Using tblite 0.8.0 with GFN1-xTB, a series of runs is made to locate the biaxial strain in the (001) plane at which the minimum direct gap of BN (zinc blende) matches 8.94 eV to within 0.05 eV. The set of permitted settings is limited to -1.5, 0, +1.5 and +3 %, and any run must use one of these.

The first run, at 0 %, gives 9.88 eV. The value is too high. With only one point there is no indication of direction, so a second run follows at +3 %, giving 8.96 eV. The target is reached to within tolerance, and the search ends.